This search runs through 12 crystals that contain germanium one at a time, calculating the volume per atom with PW91 in SIESTA 5.4.2, until one gives 12.5 Å³ within 0.4 Å³.

The mean atomic mass of every candidate is already known and is listed below.

```
candidate	mean atomic mass (u)
CoGe (P2_13)	65.78
Si2GeC (Pm)	35.20
Si5Ge8Sn3 (Pmm2)	67.35
LuIn2Ge (P4/mmm)	119.31
Ti3Co3Si2Ge (P-6)	49.91
Ge8Se5S3 (C2/m)	67.00
GeO2 (P6_3/mmc)	34.88
MgGeN2 (P3m1)	31.24
NiRu3Si3Ge (Pm)	64.85
Pt2SiGe (Pmn2_1)	122.72
Zr2SiGe3 (Cm)	71.40
Ge6Se5S (C2/m)	71.89
```

For crystals that contain germanium, earlier results link a higher mean atomic mass to a larger volume per atom in most cases. Candidates are chosen with this in mind. The first candidate is Ge8Se5S3. Its volume per atom comes out as 22.4 Å³. Above target, so the next candidate is GeO2, with a lower mean atomic mass of 34.88 u. It gives 22.0 Å³. Too high. A crystal with a lower mean atomic mass is chosen, MgGeN2 (31.24 u), and gives 12.6 Å³. This crystal is the one sought, and the search stops after three runs.